**Matching a chosen density within a set of crystals that contain selenium**

We calculate the density of 11 crystals that contain selenium with PBE+D3(BJ) in VASP, one candidate at a time, until one comes within 0.20 g/cm³ of 7.68 g/cm³. For every candidate the mean atomic mass is known in advance, as shown here.

| candidate | structure | mean atomic mass (u) |
|---|---|---|
| Na2Al2Se3S | P3m1 | 46.11 |
| HfTaVSe6 | P3m1 | 98.25 |
| Nb2SeS3 | Pm | 60.16 |
| WMo2Se4S2 | Cm | 83.97 |
| InSb3Se3S3 | R3m | 81.32 |
| TiPd2Te4Se2 | P3m1 | 103.23 |
| NbWSe4 | Cm | 98.77 |
| SeS5 | C2 | 39.88 |
| WTeSe | P6_3mc | 130.14 |
| VPtSe4 | C2/m | 93.65 |
| Ge3SeS5 | P3m1 | 50.80 |

Earlier results for crystals that contain selenium show that those with a higher mean atomic mass mostly have a higher density. This guides which candidate to try next.

We start with NbWSe4, which gives 8.11 g/cm³.

Above target. Going to a lower mean atomic mass, we calculate VPtSe4 (93.65 u) and get 7.78 g/cm³.

The result lies within the tolerance, which makes this crystal the answer.